# Zn2GeSnO6 (R3): biaxial strain in the (0001) plane needed for a chosen density

This search looks for the biaxial strain in the (0001) plane that brings the density of Zn2GeSnO6 (R3) to 6.584 g/cm³, within 0.010 g/cm³, using PBEsol in VASP. The settings open to us are limited to -1.6, -0.8, 0, +0.8 and +1.6 %.

At -0.8 % the result is 6.707 g/cm³. Current result too high, and stretching a crystal usually lowers its density, so the search moves to 0 %. Result: 6.648 g/cm³. A straight line through the last two runs reaches the target at about +0.87 %. The nearest available setting is +0.8 %, which gives 6.590 g/cm³. Close enough to 6.584 g/cm³, and the search stops here.